Goal: a mean nearest-neighbour distance of 1.661 Å (within 0.001 Å) for Mg2C3 (Pnnm), to be reached by adjusting the biaxial strain in the (001) plane. All runs used HSE06 in VASP 6.6.1. The runs were limited to -2, -1, 0, +1 and +2 %. No other settings were possible.

First run at +2 %: 1.683 Å. So far the result was too high. It is known that stretching a crystal usually moves its atoms apart. On that basis +1 % was chosen next. It gave 1.675 Å. A linear estimate placed the target at about −0.8 %. The run was made at −1 % instead, as the nearest possible setting, and gave 1.661 Å. This result was close enough to the target of 1.661 Å, within the tolerance, and the search was finished.